It is to be determined at which share of N replaced by C a lattice parameter b of 2.9631 Å ± 0.0030 Å is obtained for TaWN2 (Pmm2). PBE calculations are run in VASP for this. Only the settings 0, 25, 50, 75 and 100 % can be used for the runs.

At 100 %, a value of 2.9851 Å is found in the first run. Too high a value was returned by the first run, made at an extreme setting. This left settings on a single side, of which 50 % was taken next. It gave 2.9459 Å. A straight line through the last two runs reaches the target at about 72 %. The nearest available setting, 75 %, gives 2.9629 Å. With this, the target of 2.9631 Å is met within the tolerance, and the search is ended.

The runs described in this section are listed below in chronological order.

\begin{tabular}{lr}
\hline
share replaced (\%) & b (Å) \\
\hline
100 & 2.9851 \\
50 & 2.9459 \\
75 & 2.9629 \\
\hline
\end{tabular}